## Finding the pressure that gives InBN2 (R3) the required lattice parameter c

We want the pressure at which InBN2 (R3) has a lattice parameter c of 19.0118 Å, to within 0.0700 Å. The runs below use r2SCAN+D3(BJ) in VASP 6.6.1. For this question, the choice is limited to 0, 2.5, 5 and 10 GPa, since those are the only settings at which runs are possible.

We start at 10 GPa. This gives 18.0787 Å. The current value is too low, and pressure usually shortens the lattice parameters. This points to 5 GPa as the next setting. The run gives 18.6448 Å. A straight line through the last two runs reaches the target at about 1.8 GPa. The nearest available setting is 2.5 GPa, which gives 19.0042 Å. This falls inside the tolerance, so no further runs are needed. In total the search took three runs.